A series of PBEsol calculations in VASP was undertaken to establish the share of V replaced by Ta at which the heat capacity at 300 K of V (bcc) lies within 0.04 J/(K·mol of atoms) of 25.06 J/(K·mol of atoms). The runs are restricted to 0, 25, 50, 75 and 100 %, and no other settings are available.

The initial run was made at 75 % and produced 25.31 J/(K·mol of atoms).
This value is too high, and a single run does not show in which direction to proceed. A second run was therefore made at 25 %, giving 24.87 J/(K·mol of atoms).
A straight line through the last two runs reaches the target at about 47 %. The nearest available setting is 50 %, which gave 25.09 J/(K·mol of atoms).
This lies within the tolerance of the target, and the search is concluded after three runs.